# Finding the biaxial strain in the (001) plane that gives CoPd (P4/mmm) a specified density of states near the Fermi level

This problem asks for the biaxial strain in the (001) plane that brings the density of states near the Fermi level of CoPd (P4/mmm) to 1.383 states/eV per atom, within 0.010 states/eV per atom. Each run is a PBEsol calculation in GPAW 26.7.0. Runs are possible at -1, 0, +1 and +2 %, and at no intermediate or other setting.

The initial calculation at 0 % yields 1.209 states/eV per atom. The value is too low, but the direction in which to move is not yet known. A second run is therefore made at +2 %, giving 1.378 states/eV per atom. This result is acceptable within the tolerance, which ends the search.